SrNbO3 (cubic perovskite): strain along [001] under uniaxial stress required for a target density

The aim is the strain along [001] under uniaxial stress that brings the density of SrNbO3 (cubic perovskite) to 5.91 g/cm³, within 0.01 g/cm³. Calculations with PBEsol in GPAW answer this. Calculations are available only at -1, 0, +1 and +2 %.

Starting at 0 %, the result is 5.87 g/cm³. The result is too low. It is known that stretching a crystal usually lowers its density, which points to -1 %. The run at -1 % gives 5.90 g/cm³. This is within tolerance of the target, and the search ends.